# In search of the right biaxial strain in the (0001) plane: the density of SiC (P6_3mc)

At which biaxial strain in the (0001) plane does the density of SiC (P6_3mc) reach 3.107 g/cm³, within 0.010 g/cm³? Calculations with PBE in VASP 6.6.1 are used to answer this question. Calculations are available only at the following settings: 0, +1.2, +2.4 and +3.6 %.

At 0 %, the starting point, the calculation returns 3.172 g/cm³.

It is well established that stretching a crystal usually lowers its density. As the current result was too high, the setting +2.4 % was the sensible next choice, and it returned 3.038 g/cm³.

A straight line through the previous two results meets the target at approximately +1.2 %. Running at the nearest available setting, +1.2 %, gives 3.104 g/cm³.

The result falls within the tolerance, which concludes the search.

For reference, all of the runs discussed so far are collected in the following table, in the sequence in which they were made.

```
strain (%)  density (g/cm³)
0                     3.172
2.4                   3.038
1.2                   3.104
```